## Searching crystals of three elements for a wanted effective electron mass

The task is to find, among 14 crystals of three elements, a crystal whose effective electron mass is 0.27 mₑ to within 0.03 mₑ. The effective electron mass is computed with WC in FLEUR MaX-R8.1, one crystal after another. The crystal structures had been relaxed with PBEsol before these calculations. Before starting, it helps to collect what earlier calculations tell us about the band gap of each candidate:

| candidate | structure | band gap (eV) |
|---|---|---|
| Rb4IF3 | Pm-3m | 4.44 |
| RbInSe2 | R-3m | 1.03 |
| InAlN2 | R3m | 0.82 |
| CaMg2Bi2 | P-3m1 | 0.52 |
| Ca2RuH6 | Fm-3m | 2.39 |
| Li3ICl2 | I4/mmm | 4.43 |
| Al5As3P2 | R3m | 1.20 |
| Sc3InN4 | Cmmm | 0.71 |
| CaPbSe2 | R-3m | 1.26 |
| YGaN2 | R-3m | 1.46 |
| Sc2GaN3 | P-3m1 | 0.73 |
| SrHfS3 | P3m1 | 1.26 |
| YScN2 | P3m1 | 1.19 |
| LaLuO3 | P3m1 | 4.01 |

Previous results for crystals of three elements indicate that the effective electron mass is mostly larger when the band gap is larger. That helps us choose among the candidates.

The first candidate is SrHfS3, and its effective electron mass comes out as 0.78 mₑ. The value exceeds the target. Next is Sc3InN4, with a smaller band gap, namely 0.71 eV. The calculation gives 0.28 mₑ. So this is the crystal we were looking for.